Finding the compressive stress along z at which SnSe2 (CdI2 type) reaches a target band gap

For SnSe2 (CdI2 type), the compressive stress along z is sought at which the band gap comes to 0.45 eV, with a tolerance of 0.03 eV. Each run is a PBE+D3(BJ) calculation in the unnamed code. Calculations are available only at -1, -0.5, 0 and 0.5 GPa.

The search starts at 0 GPa, where the result is 0.36 eV. The result lies below the target. To find out which way to move, a second run is made at -1 GPa, giving 0.60 eV. A linear estimate from the last two runs places the target near -0.38 GPa. The closest setting that can be used is -0.5 GPa, and it yields 0.51 eV. The neighbouring settings -0.5 GPa and 0 GPa give results on either side of 0.45 eV, both outside the tolerance. No setting in the search satisfies it. The best available is -0.5 GPa, with 0.51 eV, while a linear estimate puts the target at about -0.30 GPa.